## Finding the share of Rb replaced by Cs that gives Rb5Ca2As3 (I4/mmm) a target density

For Rb5Ca2As3 (I4/mmm), the goal is a density of 3.237 g/cm³ within 0.040 g/cm³, and PBE calculations in the unnamed code are used to find the share of Rb replaced by Cs that achieves it. Runs were possible at 0, 20, 60, 80 and 100 % and at no other settings, which limits the question to these points.

At 20 %, the initial run gives 3.416 g/cm³. This is too high, and a single run does not show which way to go, so a second run is made at 0 %. It gives 3.250 g/cm³. That is close enough to the target of 3.237 g/cm³, and the search is complete after two runs.